**Choosing among crystals that contain platinum by degree of spin polarisation near the Fermi level**

Exercise: which of 14 crystals that contain platinum has a degree of spin polarisation near the Fermi level of 44.39 %, within 2.00 %? The degree of spin polarisation near the Fermi level is calculated with r2SCAN in VASP, one candidate at a time. Earlier calculations give the volume per atom of each candidate. They are listed below.

| candidate | structure | volume per atom (Å³) |
|---|---|---|
| MnFe2CoPt2 | P4/mmm | 13.47 |
| CrNiPdPt | P2/m | 13.93 |
| CoNi4Pd2Pt | P4mm | 12.47 |
| Co6NiPt | Pmm2 | 11.40 |
| CoNiPdPt | P2/m | 13.28 |
| MnPt2Sn | Heusler | 16.54 |
| MnFe2PdPt2 | P4/mmm | 14.22 |
| CoCuPt | I4mm | 12.83 |
| CoPdPtRu | Pmmm | 14.21 |
| Fe3Co3Pt2 | P-4m2 | 12.60 |
| Al4CoPtIr2 | Cmmm | 13.22 |
| MnPt | R-3m | 15.14 |
| FeNiPdPt | P2/m | 13.52 |
| Fe2NiPt | Pmmm | 12.63 |

Among crystals that contain platinum, a larger volume per atom mostly goes with a lower degree of spin polarisation near the Fermi level. This is known from earlier results, and it guides our choice.

The search begins with CoPdPtRu, which gives 6.94 %.

The value is below the target. The next candidate should have a smaller volume per atom. We take Co6NiPt, whose volume per atom is 11.40 Å³. The result is 63.97 %.

Fit a straight line to the last two results. The target then lies at a volume per atom of roughly 12.36 Å³. So we take CoNi4Pd2Pt, whose volume per atom is 12.47 Å³. It gives 61.78 %.

The value is above the target. The next candidate should have a larger volume per atom. We take MnFe2CoPt2, whose volume per atom is 13.47 Å³. The result is 36.51 %.

The last two results define a straight line. On it, the target falls at a volume per atom of about 13.16 Å³. Al4CoPtIr2 comes closest, with 13.22 Å³, and gives 41.61 %.

Too low. We move to a smaller volume per atom and choose CoCuPt (12.83 Å³). This gives 43.60 %.

This crystal is the one we were looking for.